**Finding the thickness of a film with (0001) faces that gives LiNbO3 (R-3) a chosen electron affinity**

For LiNbO3 (R-3), we look for the thickness of a film with (0001) faces that gives an electron affinity of 3.019 eV (within 0.002 eV). Calculations with LDA in Quantum ESPRESSO will tell us. Runs are possible at 4.6, 9.2, 13.9 and 18.5 Å, and at no other setting.

First try: 9.2 Å. This gives 3.000 eV.

Too low. We need a second point to see which way the value moves. At 4.6 Å it is 2.840 eV.

That step made things worse. We switch to the other side and test 13.9 Å. It returns 3.014 eV.

Right direction, too small a step. We continue to 18.5 Å. There the value is 3.018 eV.

This is close enough to the target of 3.019 eV. We stop here.